## Biaxial strain in the (0001) plane needed for a target mean nearest-neighbour distance in BiTe (P-3m1)

Search over biaxial strain in the (0001) plane for BiTe (P-3m1). Goal: mean nearest-neighbour distance = 3.081 Å within 0.001 Å. Runs: PBE+D3(BJ), GPAW. Runs are available only at -3, -2, -1 and 0 %.

At 0 %: 3.099 Å. Because stretching a crystal usually moves its atoms apart, a value that is too high calls for a step toward -2 %. Run at -2 %: 3.081 Å. That meets the tolerance. No further runs needed.